Runs with MACE-MPA-0 in MACE are used to determine the thickness of a film with (110) faces at which CuInS2 (I-42d) has a mean nearest-neighbour distance of 2.3215 Å, within 0.0010 Å. Results can only be obtained for 3.9, 5.9, 7.9 and 9.9 Å.

Starting at 9.9 Å, the result is 2.3334 Å. With the first result too high at an end of the range, only one side of the settings was left to try. Setting 7.9 Å came next and yielded 2.3219 Å. As this is within the tolerance around the target, the search ends.